The target is a minimum direct gap of 1.823 eV for GaS (P6_3/mmc), with a tolerance of 0.050 eV. The setting varied is number of layers. Each run is an LDA calculation in CP2K. Only 1, 2, 3 and 4 layers can be used as settings.

The first calculation is done at 2 layers. It gives 2.217 eV.

The value is above the target. A second run at 4 layers is needed to find the direction. It gives 1.847 eV. This lies close enough to the target of 1.823 eV. The search stops after two runs.